**Which pressure brings the lattice parameter c of B2PN (P-6m2) to a set value?**

For B2PN (P-6m2), find the pressure that gives a lattice parameter c of 6.4211 Å, to within 0.0400 Å. You compute each setting with r2SCAN+rVV10 in VASP. You can run the calculation only at 0, 1.5, 3, 4.5 and 6 GPa.

A first calculation at 0 GPa gives 7.1914 Å. So far the result is too high. We know that pressure usually shortens the lattice parameters. This tells us which side to search, and the next run uses 1.5 GPa, which gives 6.8916 Å.

A linear estimate from the last two runs points to about 3.9 GPa. You take the closest setting, 4.5 GPa, and get 6.5282 Å. The last two runs, joined by a straight line, suggest about 5.4 GPa. The closest available choice is 6 GPa, and it yields 6.3983 Å. That meets the target within the tolerance. The search ends here, after four runs.